Question: at which pressure does the lattice parameter b of Al3Ga2InN6 (Cm) reach 3.1877 Å, within 0.0040 Å? Answered with MACE-MPA-0 calculations in MACE. Runs are limited to 0, 4, 8 and 16 GPa.

Run 1 at 16 GPa yields 3.1266 Å.

The value so far is too low. Since pressure usually shortens the lattice parameters, the next setting is 4 GPa, which gives 3.1903 Å. That is near enough to 3.1877 Å, so the search ends after two runs.